# Tuning the lattice parameter a of AlN (zinc blende) by share of Al replaced by Sc

The question is which share of Al replaced by Sc brings the lattice parameter a of AlN (zinc blende) to 4.73 Å, within 0.02 Å. Each run uses PBEsol in the unnamed plane-wave code. The search is limited to runs at 0, 25, 50, 75 and 100 %.

The search starts at 25 % and gets 4.50 Å.

The value falls short of the target, and the right direction is not yet clear. At 50 %, the result is 4.61 Å.

A straight line through the last two runs reaches the target at about 77 %. The nearest available setting, 75 %, gives 4.73 Å.

The result lies within tolerance, and the search is complete after three runs.